Finding the share of Sn replaced by Zr that gives Si2GeSn3N8 (Pm) a chosen volume per atom

The aim here is to find the share of Sn replaced by Zr that gives Si2GeSn3N8 (Pm) a volume per atom of 14.033 Å³ within 0.005 Å³. All calculations were done with PBE in VASP 6.6.1. Only 0, 33.3, 66.7 and 100 % can be used as settings.

The first run, at 33.3 %, gives 13.930 Å³. The value is too low. Since one run alone does not indicate the direction, I tried 100 % next and obtained 14.035 Å³. This is within the tolerance of the target, so I stopped the search here. Interpolated between the calculated points, the setting for exactly 14.033 Å³ is roughly 98.7 %.